# Search over strain along [001] under uniaxial stress for a chosen density of Ta2NbAl9 (Fmmm)

The density of Ta2NbAl9 (Fmmm) was to be brought to 6.16 g/cm³, within 0.01 g/cm³, by choosing the strain along [001] under uniaxial stress. Each run used PBEsol in CP2K. Runs were possible only at -0.8, 0, +0.8 and +1.6 %.

Run 1 was made at +0.8 % and gave 6.09 g/cm³. The value so far was too low. Since stretching a crystal usually lowers its density, the next run used 0 %, which gave 6.12 g/cm³.

A linear estimate from the last two runs put the target near −1.07 %. The run at −0.8 %, the closest setting available, gave 6.16 g/cm³. This was within the tolerance, and the search for 6.16 g/cm³ ended after three runs.